This search identifies, among 15 crystals that contain oxygen, a crystal whose maximum zone-centre phonon frequency without LO shift equals 299.9 cm⁻¹ within 30.0 cm⁻¹, calculating one candidate at a time (AM05, SIESTA 5.4.2). Earlier calculations give the mean nearest-neighbour distance of each candidate:

| candidate | structure | mean nearest-neighbour distance (Å) |
|---|---|---|
| Rb3K3Cu2O2 | P-4m2 | 2.90 |
| Ca3PbO | Pm-3m | 2.61 |
| MgZnO2 | R3m | 1.98 |
| ZnCdO2 | P3m1 | 2.02 |
| ZnSnO3 | I4/mcm | 2.08 |
| MgHfTiPbO6 | F-43m | 2.12 |
| TiO2 | rutile | 1.95 |
| MgV2O6 | C2/m | 1.74 |
| LiTa2O5 | Cmcm | 1.88 |
| Mg2TaAlO6 | Fm-3m | 2.03 |
| Ba2TaAlO6 | Fm-3m | 2.15 |
| ZrTiPb2O6 | P4/mmm | 2.15 |
| RbZn2BBr2O3 | R32 | 1.97 |
| KCaZrNbO6 | F-43m | 2.16 |
| SnSiO4 | F-43m | 1.68 |

Among crystals that contain oxygen, a larger mean nearest-neighbour distance has mostly gone with a lower maximum zone-centre phonon frequency without LO shift in earlier results, and this guides the search.

1. We start with TiO2, whose maximum zone-centre phonon frequency without LO shift comes out as 794.7 cm⁻¹.
2. Since the value lies above the target, we turn to Ca3PbO, whose mean nearest-neighbour distance is larger at 2.61 Å. It gives 285.5 cm⁻¹.

This crystal meets the target of 299.9 cm⁻¹, ending the search after two runs.